Which of 12 crystals of space group R-3m has a band gap of 0.800 eV, within 0.100 eV? The band gap is calculated for one candidate at a time, with RPBE in GPAW. All calculations were performed on structures previously relaxed with PBEsol.

The following table gives the known mean atomic mass of each candidate.

| candidate | mean atomic mass (u) |
|---|---|
| TiMoC2 | 41.96 |
| LiSbS2 | 48.21 |
| NaRhO2 | 39.47 |
| AlNi | 42.84 |
| MgZnO2 | 30.42 |
| AlCuO2 | 30.63 |
| GaAlN2 | 31.18 |
| Fe2Co3Pt3 | 109.22 |
| NaInCl4 | 46.60 |
| Ba3Mn2O8 | 49.99 |
| NiAg | 83.28 |
| AgSbTe2 | 121.21 |

Among crystals of space group R-3m, a higher mean atomic mass has mostly been found together with a smaller band gap in earlier results, and the selection was guided accordingly.

For the first candidate, GaAlN2, a value of 2.405 eV is found. With the result too high, NiAg is taken next, as its mean atomic mass of 83.28 u is higher. It gives 0.000 eV. With the result too low, Ba3Mn2O8 is taken next, as its mean atomic mass of 49.99 u is lower. It gives 1.201 eV. The search was stopped after three runs. A mean atomic mass between 49.99 u and 83.28 u is expected for the wanted crystal, as inferred from the results collected and from the rule followed in the search. None of the candidates left untried lies in that interval. Of the crystals computed, Ba3Mn2O8 came closest, with 1.201 eV.